Target: mean nearest-neighbour distance of 3.278 Å ± 0.060 Å among 16 crystals that contain rubidium. Candidates are calculated one by one with PBEsol in VASP. The table lists the mean atomic mass, known beforehand, for each candidate.

```
candidate             mean atomic mass (u)
RbGa2TlTe2Se2 (F222)                   105
RbLi2CuO2 (I4mm)                        32
RbSmS2 (R-3m)                           75
RbYCdN2 (P222)                          63
RbIn3C5 (Amm2)                          54
RbVO2 (P4/mmm)                          42
RbPbI3 (Pnma)                          135
Cs2Rb2IN (Pm)                           96
Rb2SnI6 (Fm-3m)                        117
Rb3CrCl6 (I4/mmm)                       52
Rb4PBr (P-6m2)                          75
Cs2RbBiCl6 (Fm-3m)                      77
RbAu3AsI (P3m1)                        146
Rb2Te (Pnma)                           100
RbNaH2O2 (Pm)                           24
CsRbAgAsCl6 (F-43m)                     61
```

The choice of candidates follows a trend seen earlier for crystals that contain rubidium. Those with a higher mean atomic mass mostly have a larger mean nearest-neighbour distance.

Run 1, RbGa2TlTe2Se2: 2.730 Å. Too low, so a crystal with a higher mean atomic mass is next: RbPbI3 (mean atomic mass 135 u). It gives 3.275 Å. That is within the tolerance around the target of 3.278 Å, so this crystal is the answer. The search took two runs.